### The phonon-limited hole mobility at 300 K of crystals that contain tellurium: locating a match

We search among 11 crystals that contain tellurium for one with a phonon-limited hole mobility at 300 K of 50.21 cm²/(V s) within 6.00 cm²/(V s), computing one candidate after the other with PBEsol in Quantum ESPRESSO. The mobility also draws on other calculations: HSE06 bands from VASP, and GGA electron–phonon couplings from Quantum ESPRESSO. Earlier calculations give the effective hole mass of each candidate, as the following table lists.

```json
[
  {"candidate": "CdTe", "structure": "zinc blende", "hole mass (mₑ)": 0.133},
  {"candidate": "ZnTe", "structure": "zinc blende", "hole mass (mₑ)": 0.184},
  {"candidate": "CdTe", "structure": "wurtzite", "hole mass (mₑ)": 0.160},
  {"candidate": "SrTe", "structure": "rock salt", "hole mass (mₑ)": 0.329},
  {"candidate": "Cd2TeS", "structure": "P-4m2", "hole mass (mₑ)": 0.143},
  {"candidate": "Li2Te", "structure": "antifluorite", "hole mass (mₑ)": 0.448},
  {"candidate": "ZnBeTeSe", "structure": "P3m1", "hole mass (mₑ)": 0.322},
  {"candidate": "Zn2TeS", "structure": "P-4m2", "hole mass (mₑ)": 0.228},
  {"candidate": "CaTe", "structure": "rock salt", "hole mass (mₑ)": 0.303},
  {"candidate": "MgTe", "structure": "zinc blende", "hole mass (mₑ)": 0.404},
  {"candidate": "BaTe", "structure": "rock salt", "hole mass (mₑ)": 0.366}
]
```

Among crystals that contain tellurium, a larger effective hole mass mostly goes with a lower phonon-limited hole mobility at 300 K, according to earlier results. This guides our choice of candidates.

ZnBeTeSe comes first. Its phonon-limited hole mobility at 300 K is 215.66 cm²/(V s).

We need a larger effective hole mass and take MgTe, with 0.404 mₑ. It returns 30.84 cm²/(V s).

A linear estimate from the last two results suggests an effective hole mass of roughly 0.395 mₑ. The closest remaining candidate is BaTe (0.366 mₑ), which yields 39.42 cm²/(V s).

A straight line through the last two results places the target at an effective hole mass of about 0.318 mₑ. Among the remaining candidates, SrTe comes nearest, with 0.329 mₑ, and gives 53.53 cm²/(V s).

That matches the target 50.21 cm²/(V s) within the tolerance, and the search stops at this crystal after four runs.